Using PET-MAD-S 1.6 in UPET, we look for the strain along [0001] under uniaxial stress that brings the minimum optical phonon frequency of Nb2CN (R-3m) to 152.63 cm⁻¹, within 0.40 cm⁻¹. The set of possible runs is fixed: -0.8, 0, +0.8 and +1.6 %.

A first calculation at 0 % yields 158.75 cm⁻¹. That is too high, and a single run does not show which way to go, so a second run is made at -0.8 %. It gives 161.16 cm⁻¹.

Drawing a straight line through the last two results puts the target at roughly +2.03 %. We therefore run at +1.6 %, the closest setting available, and get 152.58 cm⁻¹. This meets the target of 152.63 cm⁻¹ within the tolerance, so no further runs are needed.